# Search over share of Ge replaced by Si for a target lattice parameter b in BeGeAsP (Pm)

This section describes a search for the share of Ge replaced by Si that brings the lattice parameter b of BeGeAsP (Pm) to 3.7207 Å, within a tolerance of 0.0010 Å. All runs used SevenNet-0 in SevenNet 0.13.0. The setting can take only the values 0, 25, 50 and 75 %, and no other values were available for the calculations.

We started at 75 %, which gives 3.6957 Å.

Because the first run was made at an extreme setting and its value came out too low, the search can move in one direction only. With 25 %, the result is 3.7167 Å.

The last step went in the right direction but not far enough, so the next run goes further, to 0 %. It gives 3.7208 Å.

This is within the tolerance of the target, and the search ends here.